A target mean nearest-neighbour distance among crystals of three elements

We search 12 crystals of three elements for a mean nearest-neighbour distance of 2.533 Å. The tolerance is 0.030 Å. Candidates are calculated one at a time with SevenNet-l3i5 in SevenNet 0.13.0.

The candidates and their known mean atomic mass:

| candidate | structure | mean atomic mass (u) |
|---|---|---|
| Ga2FePt | P4/mmm | 98 |
| TaNb2In | P2/m | 120 |
| LuScO3 | R-3c | 54 |
| Zr2CuOs | P4/mmm | 109 |
| ErYCu2 | Heusler | 96 |
| Sc3In5N8 | P222 | 51 |
| NbAlN2 | P-6 | 37 |
| NbWC2 | P-6m2 | 75 |
| Y4S3O3 | P2/m | 50 |
| Co2Pt3Si10 | I4/mmm | 66 |
| Tl3BiF6 | Fm-3m | 94 |
| CsCdH3 | cubic perovskite | 50 |

Earlier results on crystals of three elements help here. Where the mean atomic mass is higher, the mean nearest-neighbour distance is mostly larger. The next candidate is chosen on this basis.

Starting with LuScO3, we obtain 2.024 Å. Below the target, so we move to a higher mean atomic mass. Ga2FePt (98 u) yields 2.551 Å. This is the crystal we wanted. No further candidates are needed.